# A search among crystals of space group I4mm for a chosen mean nearest-neighbour distance

Among 10 crystals of space group I4mm, I looked for one with a mean nearest-neighbour distance of 2.75 Å, within 0.03 Å, calculating the mean nearest-neighbour distance with r2SCAN in VASP for one candidate at a time.

The table below lists the mean atomic mass of each candidate, which was known beforehand:

```
candidate      mean atomic mass (u)
Ca3HfMoO7                        42
Sr4Cu4Se2SOF4                    55
Ba4TiSn3S12                      67
Ti2MoCN2                         39
Ba2Ca2BiPS                       90
Cd2SnSe2S                        89
CoNiRuSi6                        43
CaLaAlO4                         39
HfTiPb3O7                        80
Rb2KAsCl5F                       48
```

The search was guided by a trend seen in earlier results for crystals of space group I4mm, namely that a higher mean atomic mass mostly comes with a larger mean nearest-neighbour distance.

1. Starting with CoNiRuSi6, I obtained a mean nearest-neighbour distance of 2.32 Å.
2. The result being too low, the next candidate was HfTiPb3O7, which has a higher mean atomic mass (80 u). It gave 2.12 Å.
3. This went against the rule of thumb: with HfTiPb3O7, the value moved further from the target. Evidently the mean atomic mass is not the only factor, and I continued. As the value was too low, I moved to Ba2Ca2BiPS, whose mean atomic mass of 90 u is higher. It gave 2.97 Å.
4. Joining the last two results by a straight line suggests a mean atomic mass of about 87 u. I took Cd2SnSe2S (89 u), the nearest of those left, and obtained 2.73 Å.

This is the crystal sought. The search took four runs in total.